### Finding the biaxial strain in the (001) plane that gives Ba2TiPbO6 (Fm-3m) a target minimum direct gap

The task is to find the biaxial strain in the (001) plane at which Ba2TiPbO6 (Fm-3m) has a minimum direct gap of 1.996 eV, to within 0.020 eV. The calculations use PBEsol in VASP. Keep in mind that runs are possible only at -3.6, -2.4, -1.2 and 0 %.

Our first calculation is at 0 %. It gives 1.578 eV. The first run used a setting at one end of the range, and its value came out too low. That leaves only settings on one side, so the next run uses −1.2 %, which gives 1.716 eV. Drawing a straight line through the last two points, we expect the target at about −3.6 %. At −3.6 %, the nearest setting we can use, the result is 2.009 eV. This matches the target of 1.996 eV within the tolerance, so the search stops after three runs.